This memo records a search among 11 crystals of two elements for a maximum zone-centre phonon frequency without LO shift of 200.6 cm⁻¹ within 9.0 cm⁻¹, calculating one candidate at a time with PBE in the unnamed code. For each candidate, mean nearest-neighbour distance is already available from earlier calculations:

| candidate | mean nearest-neighbour distance (Å) |
|---|---|
| Ge3P4 (P6_3/m) | 2.366 |
| NiSb3 (Im-3) | 2.590 |
| Cr2Cl5 (C2/c) | 2.365 |
| CaRh2 (cubic Laves) | 2.828 |
| Nb2S5 (P2/m) | 2.343 |
| HfTi3 (P4/mmm) | 2.924 |
| TaIr3 (Cu3Au type) | 2.774 |
| Pt2Si3 (P6_3/mmc) | 2.478 |
| CaTe (rock salt) | 3.197 |
| WO2 (rutile) | 1.980 |
| GaN (rock salt) | 2.134 |

Among crystals of two elements, mean nearest-neighbour distance and maximum zone-centre phonon frequency without LO shift mostly move in opposite directions in earlier results: a larger mean nearest-neighbour distance goes with a lower maximum zone-centre phonon frequency without LO shift. The search uses this.

Starting with Nb2S5, the calculated maximum zone-centre phonon frequency without LO shift is 382.7 cm⁻¹. Since the value exceeds the target, TaIr3 is chosen next for its larger mean nearest-neighbour distance of 2.774 Å. Result: 169.9 cm⁻¹. The result is below the target, so the next candidate has a smaller mean nearest-neighbour distance: Pt2Si3, at 2.478 Å. It gives 331.4 cm⁻¹. The last value is too high. Moving to a larger mean nearest-neighbour distance, the next candidate is NiSb3, with 2.590 Å. It gives 212.9 cm⁻¹. Search closed without a match. The results so far and the search rule place the wanted crystal at a mean nearest-neighbour distance between 2.590 Å and 2.774 Å. None of the untried candidates falls in that interval. Closest result: NiSb3, at 212.9 cm⁻¹.